Using PET-OMat-S in UPET, we look for the pressure that brings the density of SiGeSnS6 (Cc) to 2.9 g/cm³, within 0.1 g/cm³. Here the calculation accepts only a few settings, namely 0, 1, 2 and 3 GPa.

We start with 3 GPa and obtain 3.3 g/cm³. The last value is too high, and pressure raises the density. So we step to 2 GPa, where the calculation returns 3.2 g/cm³. We are moving toward the target, but too slowly. A run further on, at 1 GPa, gives 3.1 g/cm³. The value approaches the target but does not reach it. At 0 GPa, further along, we get 2.9 g/cm³. That value lies close enough to the target, 2.9 g/cm³, and we stop after four runs.